This section locates, by PET-OMat-S calculations in UPET 0.3.1, the biaxial strain in the (100) plane for which the mean nearest-neighbour distance of TiTaO4 (Pmn2_1) equals 1.962 Å within 0.001 Å. Calculations are available only at -2, -1, 0, +1 and +2 %.

We begin at 0 %, which gives 1.971 Å. It is known that stretching a crystal usually moves its atoms apart. As the result was too high, the search moved to -1 % and obtained 1.962 Å. The target of 1.962 Å is thus met within the tolerance, and the search stops here.